**A screen of films with (001) faces that contain selenium by ionisation energy**

Among 12 films with (001) faces that contain selenium, we look for one with an ionisation energy of 4.689 eV, within 0.050 eV, calculating each candidate separately with PBE in CP2K 2026.2. These calculations start from structures that had already been relaxed with PBEsol.

For each candidate, the band gap is already available from earlier calculations.

| candidate | crystal structure | film | band gap (eV) |
|---|---|---|---|
| PdPtSe4(001) | P2_1/c | 11.8 Å | 0.17 |
| Zr5Si5Se4O16(001) | – | 13 Å, Se at the surface | 0.43 |
| Na3PSeS3(001) | – | 14 Å, Se at the surface | 2.18 |
| HfSe2(001) | P2_1/c | 16.2 Å | 0.90 |
| NbSeBr(001) | F-43m | 10.3 Å | 0.22 |
| ZrSeO(001) | P2_13 | 5.8 Å | 1.86 |
| PdPtSe2S2(001) | P2_1/c | 11.2 Å | 0.25 |
| Hf2SeO3(001) | – | 10 Å, Se at the surface | 2.31 |
| Co2GeSeS2(001) | P2_1 | 11.1 Å | 0.17 |
| OsSe2(001) | Pa-3 | 8.9 Å | 0.27 |
| TaInSe2S2(001) | P2_1/c | 12.7 Å | 0.28 |
| PdSeS(001) | P2_1/c | 5.8 Å | 0.57 |

Earlier results indicate that, for films with (001) faces that contain selenium, the ionisation energy is mostly higher where the band gap is larger. The choice of candidates follows this pattern.

The search begins with ZrSeO(001). Its ionisation energy is 5.282 eV.

This is too high, so a crystal with a smaller band gap is tried next: HfSe2(001), whose band gap is 0.90 eV. It gives 5.334 eV.

Contrary to the rule of thumb, HfSe2(001) took the value further from the target. The band gap is clearly not all that counts, and the search continues. Since the value is too high, we turn to PdPtSe4(001), with a smaller band gap of 0.17 eV. The result is 4.588 eV.

Next comes OsSe2(001), whose band gap of 0.27 eV is closest to the linear estimate of 0.27 eV. Its result is 4.716 eV.

This crystal is the one that was looked for, and the search ends here.